At which biaxial strain in the (110) plane does the density of Fe6NiPt (P4/mmm) come to 10.496 g/cm³, within 0.007 g/cm³? This is answered with calculations in VASP 6.6.1, using PBEsol. Calculations are available only at -2.25, -1.5, -0.75 and 0 %.

The first run is at -0.75 %. It gives 10.407 g/cm³.

The last value was too low. It is known that stretching a crystal usually lowers its density. We therefore try -2.25 %. With this setting the result is 10.500 g/cm³. The result lies within the tolerance. The search took two runs in total.